# Finding the biaxial strain in the (001) plane at which SiGe (Pmma) reaches a given volume per atom

The task is to find the biaxial strain in the (001) plane at which SiGe (Pmma) has a volume per atom of 23.318 Å³, within 0.020 Å³. For this, calculations are made with GFN1-xTB in tblite 0.8.0. The choice of settings is limited, since a run can be set up only at -1, -0.5, 0, +0.5 and +1 %.

First, the calculation is run at 0 %, giving 23.105 Å³. The result obtained so far is too low. This can be corrected by using the fact that stretching a crystal usually gives it more volume. On that basis +0.5 % is chosen, giving 23.218 Å³.

A straight line through the last two runs reaches the target at about +0.94 %. The nearest setting available is +1 %, where 23.327 Å³ is obtained. The difference from the target, 23.318 Å³, is now within the tolerance, so the search can be ended.